At what share of Zn replaced by Mg does Zn4SeS3 (Pmm2) attain a mean nearest-neighbour distance of 2.348 Å, to within 0.003 Å? Calculations with r2SCAN in VASP are used to answer this. Calculations are available only at the following settings: 0, 25, 50 and 75 %.

At 75 %, the initial calculation yields 2.417 Å. The first run lay at the limit of the available settings, and its value is too high. Of the settings left, 50 % is taken next. The result is 2.386 Å. A straight line through the last two results reaches the target at about 19 %. The nearest available setting, 25 %, gives 2.366 Å. A linear estimate from the two latest runs gives approximately 2 %. The nearest available setting is 0 %, where the result is 2.347 Å. With this result inside the tolerance, the search is complete after four runs.